**Finding the strain along [0001] under uniaxial stress that gives Al4C3 (R-3m) a chosen mean nearest-neighbour distance**

The task is to find the strain along [0001] under uniaxial stress at which Al4C3 (R-3m) has a mean nearest-neighbour distance of 1.9721 Å, within 0.0009 Å, using PBEsol in VASP. Calculations are available only at 0, +0.75, +1.5 and +2.25 %.

At 0 %, the first run gives 1.9659 Å. So far the result is too low, and stretching a crystal usually moves its atoms apart. The search therefore continues with +1.5 %, giving 1.9775 Å. A linear estimate from the last two runs puts the target near +0.80 %. The closest available setting is +0.75 %, which gives 1.9717 Å. That lies close enough to the target of 1.9721 Å, and the search stops here.